## The surface energy of films with (11-20) faces and a search for a set value

Which of 12 films with (11-20) faces has a surface energy of 1.1 J/m², within 0.1 J/m²? We calculate the surface energy for one candidate at a time, using PBEsol in VASP.

Below is the mean nearest-neighbour distance of each candidate. These numbers are from earlier calculations.

| candidate | crystal structure | film | mean nearest-neighbour distance (Å) |
|---|---|---|---|
| In2SbAs(11-20) | R3m | 8.9 Å | 2.6753 |
| Al5Sb4As(11-20) | R3m | 8.6 Å | 2.5970 |
| Ti3WC4(11-20) | R-3m | 4.6 Å | 2.0831 |
| AlGa2N3(11-20) | P3m1 | 7.9 Å | 1.8709 |
| NaCrS2(11-20) | R-3m | 3.5 Å | 2.3901 |
| Sc2AlGaN4(11-20) | P3m1 | 5.0 Å | 1.9206 |
| LiCoO2(11-20) | R-3m | 7.0 Å | 1.8959 |
| Ge2TeSe(11-20) | R3m | 6.1 Å | 2.5652 |
| In3SbPN(11-20) | P3m1 | 6.1 Å | 2.3819 |
| Mg5TeS4(11-20) | R-3m | 5.7 Å | 2.5609 |
| MgAl2Si2(11-20) | P-3m1 | 6.1 Å | 2.5458 |
| BaS(11-20) | NiAs type | 4.4 Å | 2.9457 |

For films with (11-20) faces, earlier results show that the mean nearest-neighbour distance and the surface energy mostly move in opposite ways. So a larger mean nearest-neighbour distance points to a lower surface energy. I chose candidates with this in mind. For AlGa2N3(11-20), the first candidate, we get 2.1 J/m². Since the result is too high, we look for a larger mean nearest-neighbour distance. Ti3WC4(11-20) has 2.0831 Å. Its result is 3.8 J/m². For Ti3WC4(11-20), the result went the wrong way. The rule of thumb does not hold here. The mean nearest-neighbour distance alone does not decide the result. The search goes on. Since the result is too high, we look for a larger mean nearest-neighbour distance. In2SbAs(11-20) has 2.6753 Å. Its result is 0.4 J/m². We draw a straight line through the last two results. It meets the target at a mean nearest-neighbour distance of about 2.5534 Å. The nearest remaining crystal is Mg5TeS4(11-20) (2.5609 Å). Its result is 0.9 J/m². A linear estimate from the last two results gives a mean nearest-neighbour distance of about 2.5151 Å. MgAl2Si2(11-20) is the closest of the remaining candidates, with 2.5458 Å. It gives 1.0 J/m². That matches the target of 1.1 J/m² within the tolerance. The search ends with this crystal.